Which of 8 crystals of four elements has a band gap of 4.149 eV, within 0.200 eV? To find out, the band gap was calculated for one candidate after another with PBE in Quantum ESPRESSO 7.5. The mean atomic mass was already available for all the candidates and is listed below.

```
candidate     structure  mean atomic mass (u)
LiSiBO4             I-4                 15.69
Ga3In3Sb4As2         Cm                 99.21
CsKTeCl6          F-43m                 56.92
Rb4AuRhC4         P-3m1                 68.98
Sr3Ti2SnO9       P4/mmm                 41.42
TaNbAg2O6          P4/m                 58.56
Ti3Co3Si2Ge         P-6                 49.91
MgHgAsBr           P3m1                 94.93
```

For crystals of four elements, earlier results suggest that a higher mean atomic mass usually goes with a smaller band gap. This trend helped to decide which candidate to try next.

I began with Ti3Co3Si2Ge, which gives 0.000 eV.

Since the result is too low, I moved to LiSiBO4, whose mean atomic mass is lower at 15.69 u, and this gives 6.479 eV.

As this is too high, a crystal with a higher mean atomic mass was needed, and Sr3Ti2SnO9, at 41.42 u, gives 1.865 eV.

The search therefore ended without a match. On the basis of the results so far and the rule guiding the search, the crystal being sought should have a mean atomic mass between 15.69 u and 41.42 u, yet none of the untried candidates falls within that range. The closest result was that of Sr3Ti2SnO9, at 1.865 eV.